# Determination of the share of Se replaced by Te at which HgSe (zinc blende) attains a specified density

The aim is to find the share of Se replaced by Te at which HgSe (zinc blende) has a density of 7.81 g/cm³, to within 0.01 g/cm³. Calculations were performed with PET-OMat-S+D3(BJ) using UPET. The search is restricted to the computed settings, namely 0, 25, 50, 75 and 100 %.

A first calculation at 0 % gives 7.86 g/cm³. The search began at the end of the range of settings. That result exceeded the target, which leaves settings in only one direction. Accordingly, 25 % followed, with a result of 7.83 g/cm³.

From the last two points, a linear estimate puts the target at roughly 42 %. The nearest setting is 50 %, where the result is 7.81 g/cm³. As the result falls within the tolerance, the search is complete.